**Determining the pressure needed for a given mean nearest-neighbour distance of ZrTiS4 (P-4m2)**

Here the aim is to adjust the pressure until the mean nearest-neighbour distance of ZrTiS4 (P-4m2) comes within 0.003 Å of 2.444 Å. Each run is a calculation with r2SCAN in the unnamed plane-wave code. The available settings are limited to 0, 4, 8, 12 and 16 GPa, and the answer must be sought among these.

Our starting point is 12 GPa, which gives 2.431 Å. Our result is too low, and we use what is known to decide the next step. As pressure usually brings the atoms closer together, the appropriate setting is 8 GPa. With it we obtain 2.446 Å. Since this value is close enough to the target of 2.444 Å, the search is complete. It took two runs.